Tuning the lattice parameter c of NiSi (Pnma) by share of Si replaced by Ge

This search looks for the share of Si replaced by Ge that gives NiSi (Pnma) a lattice parameter c of 5.586 Å, with a tolerance of 0.004 Å. All runs use PBEsol in VASP 6.6.1. Runs are available only at 0, 6.25, 12.5 and 25 %.

The first run, at 0 %, gives 5.508 Å. Run one, at the end of the available range, fell short of the target. This left settings on a single side only. The next choice was 6.25 %, with a result of 5.525 Å.

By a straight line through the two latest values, the target lies at about 28.7 %. At 25 %, the nearest setting, the result is 5.584 Å. The target of 5.586 Å is met within the tolerance, and the search is complete.

The runs described above are collected below in chronological order.

```
share replaced (%),c (Å)
0,5.508
6.25,5.525
25,5.584
```